To find the biaxial strain in the (10-10) plane at which AlH3 (R-3c) has a minimum direct gap of 2.66 eV (within 0.02 eV), calculations were run with PBEsol using VASP. Calculations exist at -2.25, -1.5, -0.75 and 0 %. Settings in between were not run.

Starting at 0 %, the calculation gives 2.54 eV. The search started at one end of the available settings. That first value is too low, so the remaining candidates all lie on one side, and −0.75 % comes next. Its result is 2.65 eV. This meets the target of 2.66 eV within the tolerance. The search took two runs in total.